# Volume per atom of BaZrO3 (cubic perovskite) versus strain along [111] under uniaxial stress: search for a target value

Runs with PET-OMAD-S in UPET determine at which strain along [111] under uniaxial stress the volume per atom of BaZrO3 (cubic perovskite) comes to 14.687 Å³, within 0.008 Å³. Results can be obtained for 0, +0.8, +1.6 and +2.4 %, but not for intermediate or other settings.

The run at 0 % comes first and gives 14.637 Å³. As the value is too low and stretching a crystal usually gives it more volume, the next run uses +1.6 %. The result is 14.742 Å³. The last two runs, joined by a straight line, point to about +0.76 %. The nearest setting, +0.8 %, gives 14.690 Å³. This satisfies the target within tolerance, and the search ends.